Candidates among crystals of space group I-4 that contain selenium for a specified lattice parameter c

Which of 11 crystals of space group I-4 that contain selenium has a lattice parameter c of 10.5619 Å, within 0.0700 Å? I calculate the lattice parameter c one candidate at a time with HSE06 in VASP 6.6.1.

Each candidate's mean atomic mass is known in advance. The table gives it.

| candidate | mean atomic mass (u) |
|---|---|
| MgCuAgSiSe4 | 67.46 |
| Al2CuAuSe4 | 78.80 |
| AlCuHg2Se4 | 100.95 |
| Ga4Ge2SeS | 66.90 |
| MgCu2GeSe4 | 67.49 |
| Ga4SeC2S | 51.74 |
| AlCdCuHgSe4 | 89.93 |
| Al4SeC2S | 30.37 |
| NaAl2AgSe4 | 62.59 |
| Ga2CuAgSe4 | 78.34 |
| In4SeC2S | 74.29 |

I rely on a trend from earlier results for crystals of space group I-4 that contain selenium: those whose mean atomic mass is higher mostly have a lattice parameter c that is larger.

Starting with Ga2CuAgSe4, I obtain 11.1475 Å. That is too high, so I turn to a crystal with a lower mean atomic mass: NaAl2AgSe4, at 62.59 u. It gives 10.5442 Å. That puts it within the tolerance of the target, so this is the crystal sought, found after two runs.